The question here is what biaxial strain in the (0001) plane brings the density of AlInO3 (P6_3/mmc) to 5.887 g/cm³, to within 0.010 g/cm³. Calculations with r2SCAN in VASP answer it. For this check, the available settings are -1.5, -0.75, 0, +0.75 and +1.5 %, so the answer has to come from one of those.

Starting point +1.5 %, result 5.692 g/cm³. The value so far is too low. Since stretching a crystal usually lowers its density, the next run goes to 0 %, which gives 5.787 g/cm³.

Drawing a straight line through the last two results puts the target near -1.58 %. I ran the nearest setting, -1.5 %, and got 5.889 g/cm³. This one is inside the tolerance, and the search ends with three runs.

For reference, these are all the runs from this search, in the order they were carried out.

| strain (%) | density (g/cm³) |
|---|---|
| 1.5 | 5.692 |
| 0 | 5.787 |
| -1.5 | 5.889 |